### Selecting among crystals that contain palladium by their maximum atomic spin moment

Our target is a maximum atomic spin moment of 0.801 μB, within 0.100 μB, among 15 crystals that contain palladium. Candidates are calculated one at a time with LDA in Quantum ESPRESSO. The geometries used throughout were relaxed beforehand with PBEsol, a different method from the one used for the properties.

The density of states near the Fermi level of each candidate is known from earlier calculations and is listed below.

| candidate | DOS within 0.2 eV of the Fermi level (states/eV per atom) |
|---|---|
| Ni3Pd (R-3m) | 1.662 |
| FeCoPdPt (Pmmm) | 0.816 |
| Fe4Co5Pd (Cmmm) | 1.385 |
| FeNi2Pd (R3m) | 1.222 |
| CoNi2Pd (P-6m2) | 1.232 |
| Fe2CoPd (P4/mmm) | 0.999 |
| FeNiPdPt (Pmmm) | 0.927 |
| Ni2PdPt (R3m) | 1.618 |
| FeNiPdPt (P2/m) | 1.099 |
| AlFePdRh (Pmmm) | 0.967 |
| TiFePd6 (P4/mmm) | 0.614 |
| FePd3 (Cu3Au type) | 0.946 |
| Fe3Pd3Pt2 (P-4m2) | 0.976 |
| FeNiPd (Imm2) | 0.752 |
| Fe6NiPd (P4/mmm) | 1.037 |

Earlier work on crystals that contain palladium shows that their density of states near the Fermi level and maximum atomic spin moment mostly move in opposite directions: a higher density of states near the Fermi level tends to mean a smaller maximum atomic spin moment. This informs our choice.

The search starts with FeNiPdPt (P2/m), which gives 2.965 μB.

To bring the result down, we pick a crystal with a higher density of states near the Fermi level, namely Ni3Pd (1.662 states/eV per atom), and obtain 0.734 μB.

This is within the tolerance of the target value, so this crystal is the one we were looking for, found after two runs.